Calculations with PBE+D3(BJ) in the unnamed code were used to establish the strain along [010] under uniaxial stress at which WSeS (Cm) attained an effective hole mass of 0.780 mₑ, with a tolerance of 0.005 mₑ. The grid of settings comprised -1.5, 0, +1.5 and +3 % only.

Starting at +1.5 %, we obtained 0.716 mₑ.
A second run was needed to determine the direction, because the value was too low. At +3 % it gave 0.686 mₑ.
A linear estimate from the last two runs placed the target near -1.7 %, so the next run was made at -1.5 %, the closest available setting. It gave 0.779 mₑ.
The value was within the tolerance, and the search was complete after three runs.